Which of 11 crystals of four elements had a mean nearest-neighbour distance of 2.455 Å, within 0.020 Å? The mean nearest-neighbour distance was calculated for one candidate at a time with PBEsol in VASP. For each candidate, the mean atomic mass was known beforehand:

| candidate | mean atomic mass (u) |
|---|---|
| K2CuPbCl6 (Fm-3m) | 56.16 |
| Ni4CuAgTe8 (F-43m) | 101.93 |
| ZnCo3Ni3Pd (P4mm) | 65.58 |
| Ta5NbCo2S12 (P321) | 75.01 |
| SrInPb2O6 (Fm-3m) | 71.28 |
| Zn2PbSeS2 (I-4m2) | 80.18 |
| GaInHgSe4 (I-4) | 100.15 |
| Ni2CuAg3Sn2 (Pm) | 92.75 |
| Al3InAs3N (Cm) | 54.32 |
| BaSr3Sn4O12 (Im-3m) | 53.35 |
| AlAgTeSe (I2_12_12_1) | 85.36 |

Earlier results for crystals of four elements showed that those with a higher mean atomic mass mostly had a larger mean nearest-neighbour distance, and this guided the choice.

1. Ni4CuAgTe8 was calculated first. Its mean nearest-neighbour distance came to 2.560 Å.
2. With the result too high, the next pick was Ni2CuAg3Sn2, whose mean atomic mass was lower at 92.75 u. It gave 2.671 Å.
3. With Ni2CuAg3Sn2, the result drifted away from the target, showing that the mean atomic mass was not the whole story. The search carried on. With the result too high, the next pick was SrInPb2O6, whose mean atomic mass was lower at 71.28 u. It gave 2.265 Å.
4. Fitting a straight line to the two latest results gave a mean atomic mass of about 81.33 u. The nearest remaining candidate, Zn2PbSeS2 with 80.18 u, yielded 2.446 Å.

With that result, the search had found its crystal after four runs.